Finding the biaxial strain in its plane at which GaIn3Se3S (single layer) reaches a target film height

Target: a film height of 5.142 Å for GaIn3Se3S (single layer), with a tolerance of 0.010 Å. We vary the biaxial strain in its plane and calculate each case with LDA in GPAW. The available runs are at -2.4, -1.2, 0, +1.2 and +2.4 % only.

We start at 0 % and get 5.189 Å. Too high, and with a single point the direction is unclear. A second run at -2.4 % gives 5.293 Å. A linear estimate through the last two runs points to about +1.1 %. We run the nearest setting, +1.2 %, and obtain 5.138 Å. That meets the target: +1.2 %, with 5.138 Å, after three runs.